Looking through crystals that contain fluorine for a given band gap

Among 13 crystals that contain fluorine, which one reaches a band gap of 3.146 eV within 0.100 eV? The band gap is calculated for a single candidate at a time, using LDA in FLEUR MaX-R8.1. The geometries were not relaxed in this step, but earlier with r2SCAN+D3(BJ). The mean atomic mass of each candidate is already known and is listed below.

| candidate | mean atomic mass (u) |
|---|---|
| BiTeF (P6_3mc) | 118.5 |
| SF6 (Im-3m) | 20.9 |
| HgF (rock salt) | 109.8 |
| PbF4 (I4/mmm) | 56.6 |
| K2CdCl2F2 (P4/mmm) | 42.8 |
| AuBiF4 (Cmmm) | 80.3 |
| HgF (I4/mmm) | 109.8 |
| La2SeCl2F2 (R-3m) | 66.5 |
| Cs2CdCl2F2 (P4/mmm) | 69.6 |
| AuSbF4 (Cmmm) | 65.8 |
| HgF (zinc blende) | 109.8 |
| Na4SrTe2F2 (P4/mmm) | 52.5 |
| HgF (wurtzite) | 109.8 |

Earlier results for crystals that contain fluorine show that those with a higher mean atomic mass mostly have a smaller band gap, and we use this to guide the choice.

Our first choice is HgF (I4/mmm). Its band gap is 1.231 eV.

Too low, so we move to a lower mean atomic mass and try AuBiF4 (80.3 u). Its result is 0.261 eV.

With AuBiF4, the result went away from the target, contrary to the rule of thumb. Clearly the mean atomic mass is not the whole story, but we continue. To bring the result up, we choose SF6, whose mean atomic mass is lower at 20.9 u. The calculation gives 6.162 eV.

Going by a linear estimate through the last two results, the target lies at a mean atomic mass near 51.3 u. Among the remaining crystals, Na4SrTe2F2 is closest with 52.5 u, and it gives 0.482 eV.

Drawing a straight line through the last two points, we expect the target at a mean atomic mass of roughly 37.7 u. K2CdCl2F2, with 42.8 u, is nearest among those left. Its result is 3.156 eV.

This crystal meets the target of 3.146 eV within the tolerance, which ends the search after five runs.